This section searches for the biaxial strain in the (001) plane that gives Hf3Ti2NbC6 (C2/m) a mean nearest-neighbour distance of 2.230 Å, within 0.001 Å, using PET-MAD-S 1.6 in UPET 0.3.1. The available settings are -0.5, 0, +0.5 and +1 %. Calculations at any other setting cannot be requested.

At 0 %, the first calculation gives 2.236 Å.

So far the result is too high, and stretching a crystal usually moves its atoms apart. The search therefore moves to −0.5 %, on the side that corrects this, and obtains 2.230 Å. That is close enough to 2.230 Å to fall within the tolerance, and the search stops after two runs.